# Screening of crystals of three elements for a specified maximum zone-centre phonon frequency without LO shift

We sought to identify which of 11 crystals of three elements has a maximum zone-centre phonon frequency without LO shift of 574 cm⁻¹, to within 10 cm⁻¹, by calculating the maximum zone-centre phonon frequency without LO shift of one candidate at a time with MACE-MPA-0 in MACE 0.3.16. The volume per atom of each candidate, as obtained in earlier calculations, appears in the table below.

| candidate | volume per atom (Å³) |
|---|---|
| Mn2GeB (Pmn2_1) | 11.2 |
| TaW5N6 (C2/m) | 10.1 |
| Al3Ni2Ag3 (P4mm) | 15.0 |
| TiAl3N4 (Pm) | 11.0 |
| Al2Ni3Cu3 (R-3m) | 11.9 |
| BaEuAl8 (Cmmm) | 22.3 |
| Si5Sn2C (Cm) | 20.2 |
| LuAlAu (half-Heusler) | 23.2 |
| Co5Ir3Si8 (Cm) | 12.8 |
| Fe2Co3Ni (P3m1) | 11.4 |
| CrGaF5 (Immm) | 13.6 |

For crystals of three elements, previous calculations indicate that those with a larger volume per atom mostly have a lower maximum zone-centre phonon frequency without LO shift, and the next candidate was chosen on this basis.

The initial candidate was TiAl3N4, whose maximum zone-centre phonon frequency without LO shift came out at 630 cm⁻¹. With the result above the target, the search moved to CrGaF5, whose volume per atom is larger at 13.6 Å³, and obtained 569 cm⁻¹. This crystal thus satisfies the target of 574 cm⁻¹ and concludes the search.